### Screening crystals of space group P-6m2 by Young's modulus

Here the task is to find, among 12 crystals of space group P-6m2, a crystal with a Young's modulus of 503.3 GPa, within 20.0 GPa. The Young's modulus is calculated in UPET with PET-OMAD-S, candidate by candidate. For each candidate the formation energy is already known from earlier work of this kind and appears in the table that follows.

```
candidate  formation energy (eV/atom)
K2Be2BiAs                       -0.18
Ta3VN4                          -1.34
Sn2SbCl                         -0.30
TaNb4C5                         -0.25
TaW4CN4                         -0.53
CaScGeH                         -0.59
Al3Ir                           -0.27
Ti4AlInC2                       -0.76
MgMoN2                          -0.61
Sn2SbI                          -0.20
Sn2SbBr                         -0.27
TaMo4CN4                        -0.65
```

Previous results for crystals of space group P-6m2 show formation energy and Young's modulus mostly moving in opposite directions, those with a higher formation energy having a lower Young's modulus. This guides the selection.

The first candidate is TaW4CN4, whose Young's modulus comes out as 418.4 GPa. This is too low, so a crystal with a lower formation energy comes next: TaMo4CN4, with a formation energy of -0.65 eV/atom. It gives 417.2 GPa. Contrary to the rule of thumb, the result for TaMo4CN4 moved away from the target. The formation energy does not settle the matter, so further candidates follow. Since the value is too low, Ti4AlInC2 is chosen next for its lower formation energy of -0.76 eV/atom. It yields 225.5 GPa. Against the rule of thumb, Ti4AlInC2 moved the value away from the target. The formation energy alone does not decide the result, and the search continues. To raise the value, a crystal with a lower formation energy is needed. Ta3VN4, with -1.34 eV/atom, gives 510.5 GPa. This crystal meets the target, and the search ends after four runs.